I am searching for the biaxial strain in the (0001) plane that brings the minimum direct gap of MgZnSe2 (R-3m) to 0.557 eV, within 0.007 eV. Each run is a PBE calculation in VASP. Runs are possible at -1, 0, +1 and +2 % and at no other setting.

The first run, at −1 %, gives 0.624 eV. My starting point was already at the end of the range, and the result there was too high. That leaves only one direction to go, so the next run was +1 %, which gave 0.553 eV.

Close enough to 0.557 eV. Search done. Exactly 0.557 eV would come at about +0.89 %, interpolating between runs.